Among 11 crystals that contain nitrogen, one with an effective hole mass of 0.850 mₑ, within 0.050 mₑ, was sought. Candidates were calculated one after another with LDA, using GPAW 26.7.0. Structural relaxation had been done beforehand with PBEsol. Earlier calculations had given the band gap for each candidate, listed in the table below.

| candidate | band gap (eV) |
|---|---|
| Ga4InN5 (I-4) | 1.3 |
| ZrSiGe4N8 (R3m) | 1.9 |
| MgCd2C3N6 (C2/m) | 2.4 |
| YAl4Ga3N8 (Pm) | 2.4 |
| Zn3Si2GeN6 (C2/m) | 1.5 |
| ZnSiN2 (P3m1) | 0.9 |
| YAlGa2N4 (P-42m) | 1.5 |
| B2PN (P-4m2) | 0.4 |
| Al10GaInN12 (C2/m) | 3.3 |
| AlGaB2N4 (Amm2) | 3.1 |
| Mg2SiGeN4 (Pc) | 3.5 |

Among crystals that contain nitrogen, a larger band gap had mostly gone with a larger effective hole mass in earlier results. The choice was guided by this.

1. The calculation for Zn3Si2GeN6, the starting candidate, gave 0.745 mₑ.
2. A candidate with a larger band gap was needed because the result was too low. ZrSiGe4N8, with 1.9 eV, gave 0.788 mₑ.
3. The value lay below the target, so MgCd2C3N6, with a larger band gap (2.4 eV), followed. It gave 0.856 mₑ.

The search ended here, since this was the crystal that had been sought.